Which of 13 crystals of space group C2/m has a maximum zone-centre phonon frequency without LO shift of 134 cm⁻¹, within 20 cm⁻¹? The maximum zone-centre phonon frequency without LO shift is calculated with PET-MAD-S 1.6+D3(BJ) in UPET 0.3.1, one candidate at a time.

The table gives the known mean atomic mass of every candidate.

```
candidate  mean atomic mass (u)
CdHgI4                    136.8
HfPtS4                     83.6
Sb4Te5Se                  120.4
ScAuI4                    124.9
SrC2                       37.2
As2Se3                     77.4
NaIn2AgS4                  61.1
GaTe                       98.7
GaSe                       74.3
Li2LaBiS4                  61.3
Sc4GaN5                    32.0
GaS                        50.9
PtSnSe2S2                  89.3
```

Earlier results for crystals of space group C2/m show that those with a higher mean atomic mass mostly have a lower maximum zone-centre phonon frequency without LO shift. This guides the choice of candidates.

Starting with SrC2, the maximum zone-centre phonon frequency without LO shift comes out at 1924 cm⁻¹. Above the target. Next is CdHgI4, whose mean atomic mass is higher at 136.8 u, with a result of 130 cm⁻¹. The crystal fits the target 134 cm⁻¹. The search is finished.